## Which isotropic strain gives ZnSiP2 (chalcopyrite) the wanted band gap

I looked for the isotropic strain at which the band gap of ZnSiP2 (chalcopyrite) comes to 1.55 eV, within 0.01 eV, using PBE in the unnamed code. We can only run the calculations at 0, +0.75, +1.5, +2.25 and +3 %.

Starting at 0 % gives 1.36 eV. With the first run at the limit of the range giving a value that was too low, every remaining setting lies on one side of it. Next in line was +0.75 %, which gave 1.41 eV.

A linear estimate through the last two runs gives about +2.85 %. +3 % is the nearest setting there, with 1.55 eV. The target is met at +3 %, with 1.55 eV, after three runs in total.